Our question is this: which strain along [0001] under uniaxial stress brings the minimum optical phonon frequency of NiSb (NiAs type) to 110.8 cm⁻¹, to within 0.5 cm⁻¹? To find out, we run calculations with SevenNet-l3i5 in SevenNet 0.13.0. For this question, the runs are limited to -3, -1.5, 0, +1.5 and +3 %. Other settings cannot be computed here.

Our first run is at 0 %. It gives 107.3 cm⁻¹. We are below the target, and one run is not enough to know the direction. So the next run is at +1.5 %, and it gives 109.5 cm⁻¹.

Following a straight line through the last two runs, the target should be at about +2.4 %. So we try +3 %, the nearest available setting, and get 111.0 cm⁻¹. This falls within the tolerance, so the search is finished.